## Finding the biaxial strain in the (100) plane that gives SiGeO4 (Cc) a chosen minimum direct gap

For SiGeO4 (Cc), the minimum direct gap is to reach 6.67 eV, within 0.01 eV. The biaxial strain in the (100) plane needed for this is found with HSE06@PBE calculations in GPAW 26.7.0. The structures used here come from an earlier relaxation with r2SCAN. Values can be obtained at -1, 0, +1 and +2 %, but not in between.

The first run, at 0 %, gives 6.64 eV. The result is too low, but one run cannot show which way to move. A second run at +1 % gives 6.62 eV. A straight line through the last two runs reaches the target at about -1.5 %. The nearest setting available is -1 %. It gives 6.67 eV. That is within the tolerance, so no further run is needed.

The following table gives every run in this section, in the order in which it was carried out.

```
strain (%)  minimum direct gap (eV)
0                              6.64
1                              6.62
-1                             6.67
```